I want to find which of 11 crystals that contain zinc has a minimum optical phonon frequency of 31 cm⁻¹, within 6 cm⁻¹. I calculate the minimum optical phonon frequency one candidate at a time with PET-OMat-S+D3(BJ) in UPET.

I list the bulk modulus of each candidate here, as known from earlier calculations.

\begin{tabular}{lr}
\hline
candidate & bulk modulus (GPa) \\
\hline
ZnSnS3 (R-3) & 44.4 \\
Cs2CaZnBr6 (Fm-3m) & 26.5 \\
ZnAlCuSe3 (Cm) & 67.7 \\
Zn2HgTe3 (P3m1) & 44.3 \\
CsZnP (P-6m2) & 36.4 \\
ZnCd6S7 (I-4m2) & 60.8 \\
Zn2BeS3 (P3m1) & 81.6 \\
Zn8Te7Se (Pmm2) & 50.1 \\
LiZnP (half-Heusler) & 73.7 \\
ZnCdHgTe3 (P3m1) & 41.2 \\
ZnSiN2 (R3m) & 174.8 \\
\hline
\end{tabular}

For crystals that contain zinc, earlier results suggest that the minimum optical phonon frequency is mostly higher when the bulk modulus is higher. I pick the next candidate with this in mind. The first run, on ZnSiN2, gives 171 cm⁻¹. Too high, so I move to a lower bulk modulus and pick Zn2BeS3 (81.6 GPa). The result is 62 cm⁻¹. Going by a straight line through the last two results, the target lies near a bulk modulus of 55.1 GPa. The closest remaining candidate is Zn8Te7Se, at 50.1 GPa, which gives 28 cm⁻¹. I stopped here, since this crystal fits the target of 31 cm⁻¹.